# Choosing among crystals that contain gallium by their volumes per atom

Problem: find a crystal among 11 crystals that contain gallium with a volume per atom of 26.741 Å³, within 0.500 Å³. Method: calculate the volume per atom with PBE in SIESTA, candidate by candidate.

Below, each candidate is listed with its mean atomic mass, which is known beforehand.

| candidate | structure | mean atomic mass (u) |
|---|---|---|
| SrGaNi2Si | I4mm | 60.56 |
| Al3GaSb3As | Cm | 73.86 |
| Ga2InBiO6 | P-3m1 | 55.92 |
| YGa2N3 | Cm | 45.06 |
| AlGa5Sb3P3 | R3 | 69.48 |
| AlGaSbP | P3m1 | 62.36 |
| CaAl2Ga2 | C2/m | 46.70 |
| AlGa3As2P2 | Cm | 55.99 |
| GaP | wurtzite | 50.35 |
| AlGa3SbAs3 | Cm | 72.83 |
| Al3Ga2InP6 | Cm | 43.42 |

Earlier results for crystals that contain gallium show that those with a higher mean atomic mass mostly have a larger volume per atom. This guides the choice.

First, GaP is calculated. The result is 21.275 Å³.

This is too low, so the next candidate should have a higher mean atomic mass: AlGa5Sb3P3, with 69.48 u. It gives 25.760 Å³.

A straight line through the last two results puts the target at a mean atomic mass of about 73.66 u. Among the remaining candidates, Al3GaSb3As comes nearest, with 73.86 u, and gives 28.805 Å³.

The linear estimate from the last two results is a mean atomic mass of about 70.89 u. Of the crystals left, AlGa3SbAs3, at 72.83 u, is nearest, and it gives 25.788 Å³.

To summarize the outcome: the wanted crystal should have a mean atomic mass between 72.83 u and 73.86 u, judging by the results and by the rule used throughout. None of the untried candidates lies there, so the search stops without a match. For reference, the closest value is 25.788 Å³, found for AlGa3SbAs3.